At which biaxial strain in the (001) plane does the density of Zr3Hf5N8 (P2/m) come to 11.43 g/cm³, within 0.01 g/cm³? The search answers this with MACE-MPA-0 calculations in MACE. Calculations are available only at -2.25, -1.5, -0.75 and 0 %.

Run 1 is at 0 % and gives 11.17 g/cm³. A result that is too low calls for a change of setting. The change is chosen because stretching a crystal usually lowers its density. −0.75 % is taken next. It yields 11.26 g/cm³. The straight line through the last two points gives −2.17 %. The nearest possible setting is −2.25 %. There the value is 11.43 g/cm³. The result matches the target of 11.43 g/cm³ within the tolerance. No further run is needed.